Finding a crystal with a given effective hole mass among crystals that contain barium

The target is an effective hole mass of 0.42 mₑ, with a tolerance of 0.04 mₑ. There are 10 crystals that contain barium to choose from. We calculate them one at a time, with r2SCAN in VASP. The structures used here were not relaxed with the same method. They were relaxed beforehand with PBEsol. Here is a table of the band gap for all candidates. The values come from earlier calculations.

```
candidate   structure  band gap (eV)
Ba3ZrTi2O9      P-3m1            2.6
BaSrTe2O6          Pm            2.4
BaSr2Sn3O9     P4/mmm            2.0
Ba2LaTaO6         R-3            4.2
Ba2SiGeO6        P2_1            4.6
Ba3Ta2PbO9      P-3m1            2.9
BaSrHfTiO6       Pmmm            2.8
BaTe        rock salt            1.8
BaCdAsF        P4/nmm            1.3
Ba2ZrHfO6       Fm-3m            3.9
```

The band gap is a good guide here. For crystals that contain barium, earlier results show that a larger band gap mostly means a larger effective hole mass. We choose candidates with this in mind.

The search starts at BaSr2Sn3O9. There the effective hole mass is 1.47 mₑ. This result is too high. So we pick a crystal with a smaller band gap. We choose BaCdAsF, whose band gap is 1.3 eV. It gives 0.42 mₑ. So this crystal matches the target of 0.42 mₑ. We can stop the search now.